This search goes through 13 crystals of four elements looking for a degree of spin polarisation near the Fermi level of 72.24 % within 2.00 %. The degree of spin polarisation near the Fermi level of each candidate comes from a separate optB86b-vdW calculation in VASP 6.6.1. The structures used here were relaxed beforehand with PBE. The following table gives the mean atomic mass of each candidate, known before the search starts.

| candidate | structure | mean atomic mass (u) |
|---|---|---|
| Sr2ZrVS6 | P-3m1 | 51.0 |
| VFeCoGe | F-43m | 59.6 |
| Ba2MnHgS4 | P4/mmm | 82.3 |
| VFeIrGe | F-43m | 92.9 |
| NbRuPb2O6 | P4/mmm | 70.4 |
| BaSrRu2O6 | P4/mmm | 52.3 |
| FeNiPdPt | Pmmm | 104.0 |
| ZrVPb2S6 | P-3m1 | 74.9 |
| Nb4CrCN4 | R3m | 49.2 |
| VFeNiGe | F-43m | 59.5 |
| Ba2ZrVS6 | P-3m1 | 60.9 |
| RbLaRu2O6 | P4/mmm | 52.3 |
| Ca2ZrVS6 | P-3m1 | 41.5 |

Among crystals of four elements, a higher mean atomic mass has mostly gone with a higher degree of spin polarisation near the Fermi level in earlier results, and the search uses this to choose candidates.

Our first calculation is for NbRuPb2O6, with a result of 42.58 %. Since we fell short, the next choice is VFeIrGe, with a higher mean atomic mass of 92.9 u. Its result is 70.28 %. That matches 72.24 % within the tolerance, so this crystal is the one, found after two runs.